Tuning the basal-plane Drude plasma energy of Ti2Ga (P6_3/mmc) by biaxial strain in the (0001) plane

For Ti2Ga (P6_3/mmc) I looked for the biaxial strain in the (0001) plane that gives a basal-plane Drude plasma energy of 3.00 eV, accepting a deviation of up to 0.02 eV. The calculations were done with PBEsol in VASP. Runs are available only at -4.5, -3, -1.5 and 0 %.

Starting point: -3 %, with a result of 3.11 eV.

That is too high, and one run does not tell me which direction to go, so I tried -4.5 % next. It gives 3.17 eV.

The straight line through the last two results meets the target at about -0.3 %. At 0 %, the closest setting, the result is 2.84 eV.

From the last two runs, a linear estimate points to about -2.2 %, so I chose -1.5 % as the nearest available setting. It gives 3.01 eV.

That is within tolerance, so I stopped there.